Candidates: 13 crystals of space group C2/m. Wanted: a maximum zone-centre phonon frequency without LO shift of 565.1 cm⁻¹, allowing 30.0 cm⁻¹. Each is calculated in turn with MACE-MPA-0 in MACE.

Earlier calculations already give the mean nearest-neighbour distance of every candidate. Listed below.

```
candidate,mean nearest-neighbour distance (Å)
NbReGe4,2.72
MnCo2Ni3,2.47
KScHf2O6,2.07
FeNi2B3,1.95
Ta3Nb4C7,2.23
Si3CO8,1.65
Al6Ag,2.82
HfTiNb2C4,2.22
Ta6MnCoC8,1.87
Cs2CuAgO2,2.28
CoCu2Ag,2.59
Li2GaInO4,2.07
Al4SiO8,1.78
```

In earlier results for crystals of space group C2/m, a lower maximum zone-centre phonon frequency without LO shift was mostly found together with a larger mean nearest-neighbour distance. This steers the choice.

First candidate: MnCo2Ni3, maximum zone-centre phonon frequency without LO shift 252.5 cm⁻¹. That is below the target. Moved to a smaller mean nearest-neighbour distance with Li2GaInO4, at 2.07 Å. Result: 540.7 cm⁻¹. Match found: this is the crystal that was looked for. Search closed.